The question is at which biaxial strain in the (001) plane the density of Ba3ZrTi2O9 (Cmmm) reaches 6.31 g/cm³, within 0.01 g/cm³. We answer it with r2SCAN calculations in VASP. The available runs are at -2.4, -1.6, -0.8 and 0 % only.

We start at 0 % and get 6.10 g/cm³. So far the result is too low. The physics helps here: stretching a crystal usually lowers its density. Following that, we run −0.8 % and obtain 6.17 g/cm³. The linear estimate from the last two runs is about −2.40 %. The nearest setting we can use is −2.4 %: 6.30 g/cm³. That lands within the tolerance around the target 6.31 g/cm³, and we stop.

Laid out in one table, in the order they were done, the runs look like this:

| strain (%) | density (g/cm³) |
|---|---|
| 0 | 6.10 |
| −0.8 | 6.17 |
| −2.4 | 6.30 |